The target is a volume per atom of 32.55 Å³ for Ge2Bi2Te5 (R3m), with a tolerance of 0.05 Å³. The setting varied is biaxial strain in the (0001) plane, and each point is calculated with rev-vdW-DF2 in Quantum ESPRESSO 7.5. Calculations are available only at 0, +0.75, +1.5 and +2.25 %.

The first run, at 0 %, gives 31.83 Å³. The search moves to +0.75 %, because the value is too low and stretching a crystal usually gives it more volume. The result there is 32.11 Å³.

A linear estimate from the last two points gives about +1.93 %. The closest setting available, +2.25 %, gives 32.64 Å³. The results at +0.75 % and +2.25 % bracket the target. A run at +1.5 %, in between, yields 32.38 Å³. Neither +1.5 % nor +2.25 % gives a result within the tolerance, although the target of 32.55 Å³ lies between them and no setting exists in between. The best is +2.25 %, with 32.64 Å³. A straight line through both results meets the target at roughly +1.99 %.